Which of 10 crystals that contain phosphorus has an effective hole mass of 0.146 mₑ, within 0.030 mₑ? I calculate the effective hole mass candidate by candidate with PBE+D3(BJ) in CP2K. I took the crystal structures from a previous relaxation with r2SCAN. Before starting, I collect the known band gap of each candidate from earlier calculations in a table.

| candidate | structure | band gap (eV) |
|---|---|---|
| Al3Ga2InAs2P4 | Cm | 1.505 |
| NaSrIn3P4 | P-43m | 0.312 |
| AlGaInAsP2 | Cm | 0.981 |
| GeP2H5CI3 | Amm2 | 0.984 |
| PbP2H5CI3 | Amm2 | 0.846 |
| Al4GaP5 | Imm2 | 1.632 |
| GaIn2AsP2 | Cm | 0.387 |
| Al2GaAsP2 | Cm | 1.541 |
| SnP2H5CI3 | Amm2 | 1.094 |
| AlGa2In3As2P4 | Cm | 0.681 |

I guide the choice by a trend seen in earlier results for crystals that contain phosphorus: those with a larger band gap mostly have a larger effective hole mass.

1. I start with AlGaInAsP2. Its effective hole mass comes out as 0.193 mₑ.
2. The value is above the target. I move to AlGa2In3As2P4, whose band gap is smaller (0.681 eV), and obtain 0.141 mₑ.

The result is close enough to 0.146 mₑ, so this crystal is my answer.